# Which share of P replaced by N gives GaAlP2 (P-4m2) the lattice parameter a we want?

For GaAlP2 (P-4m2), the aim is a lattice parameter a of 3.696 Å, within 0.040 Å. The question is what share of P replaced by N gets there, and PBE calculations in VASP 6.6.1 answer it. Not every setting is open to calculation. Runs can be carried out at 0, 25, 50, 75 and 100 % only.

The first run, at 0 %, gives 3.895 Å. With the first run at a limit of the range and its value too high, the remaining candidates all lie on one side. Trying 50 % next gives 3.547 Å. Drawing a straight line through the last two results points to roughly 29 %. The closest setting on offer, 25 %, yields 3.721 Å. That meets the target within the tolerance, so no further runs are needed.

The table that follows gathers every run in this search, from first to last.

```
share replaced (%)  a (Å)
0                   3.895
50                  3.547
25                  3.721
```